We have 10 crystals of space group Imm2 and want one whose minimum direct gap is 1.11 eV, give or take 0.10 eV. The minimum direct gap is calculated with VASP 6.6.1 at the rSCAN level, one crystal at a time.

For every candidate we already know the mean atomic mass, as shown in the following table.

```
candidate   mean atomic mass (u)
SiGe                          50
AlGa2Sb3                      89
AlGa2N3                       35
AlGa2P3                       43
YAlInN3                       45
BaSrZr2O6                     50
Al2GaAsP2                     43
P3N5                          20
Al2GaSbP2                     51
Ga7As2P3N2                    54
```

In earlier results for crystals of space group Imm2, the mean atomic mass and the minimum direct gap mostly move in opposite directions, with a higher mean atomic mass going with a smaller minimum direct gap. This tells us which candidate to pick.

1. We start with Al2GaAsP2, whose minimum direct gap comes out as 1.96 eV.
2. That is too high, so we pick a crystal with a higher mean atomic mass: Al2GaSbP2, whose mean atomic mass is 51 u. It gives 1.06 eV.

That is close enough to the target of 1.11 eV, so the search ends with this crystal.